Searching crystals that contain cadmium for a given volume per atom

Here 11 crystals that contain cadmium are searched for a volume per atom of 10.5 Å³, within 0.7 Å³. PBE runs in VASP 6.6.1 take them one after another.

Candidates with their known mean atomic mass:

\begin{tabular}{lr}
\hline
candidate & mean atomic mass (u) \\
\hline
Mg2Cd2TeSe3 (Pmm2) & 79.74 \\
Li3Cd (Cu3Au type) & 33.31 \\
CdFe3Sn (R3m) & 79.73 \\
ZnCdTe2 (R3m) & 108.25 \\
Mg2Cd3Hg3Se8 (P222) & 101.21 \\
Cs2CdClF3 (Immm) & 67.24 \\
MgZnCdS3 (Cmc2\_1) & 49.71 \\
CdRuAsP (R3m) & 79.84 \\
Mg2Zn3CdO6 (Pm) & 37.76 \\
ZnCdNiO3 (Imm2) & 47.41 \\
Cd7Se5S2 (R-3m) & 88.99 \\
\hline
\end{tabular}

Earlier results for crystals that contain cadmium show that a higher mean atomic mass mostly goes with a larger volume per atom. This guides the choice. The first candidate is CdRuAsP. Its volume per atom comes out as 22.0 Å³. The last result is above the target, so the search moves to a lower mean atomic mass. Mg2Zn3CdO6, with 37.76 u, gives 10.6 Å³. That matches 10.5 Å³ within the tolerance, so this is the crystal.